The question for SrTiAl2O6 (R32) is which pressure puts its lattice parameter a at 5.142 Å, allowing 0.003 Å either way. We find out with PBEsol calculations in Quantum ESPRESSO. The settings available for the runs were 0, 2.5, 5 and 7.5 GPa, and no others.

The first run, at 7.5 GPa, gives 5.123 Å. The value so far is too low. Since pressure usually shortens the lattice parameters, the next setting should lie on the side that corrects this, so we try 2.5 GPa, which gives 5.160 Å. Drawing a straight line through the last two results, we expect the target at about 4.9 GPa. The nearest setting we can use is 5 GPa. It gives 5.141 Å. The result is within the tolerance, so the search is complete after three runs in total.

The table below lists all the runs described above, in the order in which they were made.

```
pressure (GPa),a (Å)
7.5,5.123
2.5,5.160
5,5.141
```